Screening crystals of space group P4/mmm for a chosen mean nearest-neighbour distance

The question is which of 13 crystals of space group P4/mmm has a mean nearest-neighbour distance of 3.3173 Å, within 0.0300 Å. The mean nearest-neighbour distance is calculated with PET-OMat-S in UPET, one candidate at a time. The candidates and their known mean atomic mass are these:

```
candidate  mean atomic mass (u)
CaCdSn2                    97.5
Zn2CdNi                    75.5
Cr2FeRuN                   55.0
Nb5V4W                     85.2
MnFePd6                    93.7
Al4CuAg                    46.6
TbGa5Co                    80.9
Mg2ZnCdO4                  36.3
BaTi2SnO6                  44.8
TcWO6                      47.1
FePb2BiO6                  77.5
TiTaCo2                    86.7
InPtSn                    142.9
```

Among crystals of space group P4/mmm, a higher mean atomic mass has mostly come with a larger mean nearest-neighbour distance in earlier results, which guides the selection.

The calculation for Al4CuAg, taken first, yields 2.5457 Å. This result is too low, so a crystal with a higher mean atomic mass is taken next: CaCdSn2, with a mean atomic mass of 97.5 u. It gives 3.3286 Å. The result meets the target of 3.3173 Å within the tolerance, so this is the crystal sought.